This record covers a search among 10 crystals that contain phosphorus for a band gap of 1.450 eV within 0.200 eV. The band gap of each candidate was calculated individually, using r2SCAN0 in VASP. Structural relaxation had been done separately, with PBEsol. The candidates and their known mean atomic mass were as follows.

```
candidate       structure  mean atomic mass (u)
LiMnPO4           P-42_1m                  22.4
Li4PCl               R-3m                  15.7
Al2AsP                R3m                  40.0
InP           zinc blende                  72.9
In2AsP                R3m                  83.9
AlBP2               P-4m2                  24.9
LiMnPO4               I-4                  22.4
In3SbAsP             P3m1                  95.4
Li3P                Fm-3m                  12.9
Rb2Ti2Ag2PN3         Fmm2                  55.5
```

The choice was guided by earlier results for crystals that contain phosphorus, among which a higher mean atomic mass mostly went with a smaller band gap.

Run one was done for Al2AsP and gave 2.942 eV.

The value was above the target. InP followed, with a higher mean atomic mass of 72.9 u, and yielded 2.385 eV.

With the result too high, the search moved to a higher mean atomic mass: In3SbAsP (95.4 u), which gave 0.820 eV.

By linear estimate, the target corresponded to a mean atomic mass of about 86.3 u. In2AsP was the closest remaining match at 83.9 u and gave 1.693 eV.

The search ended without a match. Based on the results so far and the rule that guided the search, the wanted crystal was expected to have a mean atomic mass between 83.9 u and 95.4 u, but none of the untried candidates fell in that range. The closest result was that of In2AsP, at 1.693 eV.